The aim of this search is to find the share of In replaced by Al at which the lattice parameter b of GaInAs2 (R3m) reaches 4.00 Å, within 0.01 Å. Each run is a PBEsol calculation in the unnamed code. Calculations are possible at 0, 33.3, 66.7 and 100 %. Settings in between these values are not covered.

Starting at 66.7 %, the calculation returns 4.05 Å. The value so far is too high, but one run gives no direction. A second run at 100 % gives 4.01 Å. That is close enough to the target of 4.00 Å, and the search stops after two runs.